The search covers 8 crystals that contain titanium and stops at one whose maximum zone-centre phonon frequency without LO shift is 617.6 cm⁻¹, within 20.0 cm⁻¹. Calculations use r2SCAN in the unnamed plane-wave code, one candidate per run. The table below collects the mean nearest-neighbour distance of all candidates, as obtained in earlier calculations.

| candidate | mean nearest-neighbour distance (Å) |
|---|---|
| Ti2CrPt (Heusler) | 2.6593 |
| Zr2HfTiN4 (P4/mmm) | 2.2505 |
| HfTi2C2N (P-3m1) | 2.1783 |
| HfTiC2 (R-3m) | 2.2292 |
| Ba2HfTiSe6 (Fm-3m) | 2.7566 |
| Ba2HfTiO6 (P4/mmm) | 2.1768 |
| TiNbC (P3m1) | 2.1525 |
| TiPtSn (half-Heusler) | 2.6796 |

The choice of candidate follows a trend from earlier results for crystals that contain titanium: where the mean nearest-neighbour distance is larger, the maximum zone-centre phonon frequency without LO shift is mostly lower.

1. First calculated is Ba2HfTiSe6. Its maximum zone-centre phonon frequency without LO shift comes out as 271.4 cm⁻¹.
2. Too low. The next candidate, Zr2HfTiN4, has a smaller mean nearest-neighbour distance of 2.2505 Å and gives 546.3 cm⁻¹.
3. The result lies below the target. Next is TiNbC, whose mean nearest-neighbour distance of 2.1525 Å is smaller, and the calculation gives 611.7 cm⁻¹.

The result is close enough to the target, and the search stops at this crystal.